Finding the biaxial strain in the (001) plane at which MgV3Cu3Pd (P4mm) reaches a chosen strain normal to the plane

Using VASP with PBEsol, several runs were made to find the biaxial strain in the (001) plane at which MgV3Cu3Pd (P4mm) has a strain normal to the plane of 2.97 %, allowing a difference of 0.30 %. Calculations can only be carried out at the following settings: -2.4, -1.2, +1.2 and +2.4 %.

At +2.4 %, the first calculation gives -3.41 %.

Because a crystal that is stretched in a plane usually gets thinner across it, and the value at this point is too low, it makes sense to move to -1.2 %. This run gave 1.54 %.

A straight line through the last two runs reaches the target at about -2.2 %. The nearest setting available is -2.4 %, which gives 3.04 %.

This result is close enough to the target of 2.97 %, and the search stops after three runs.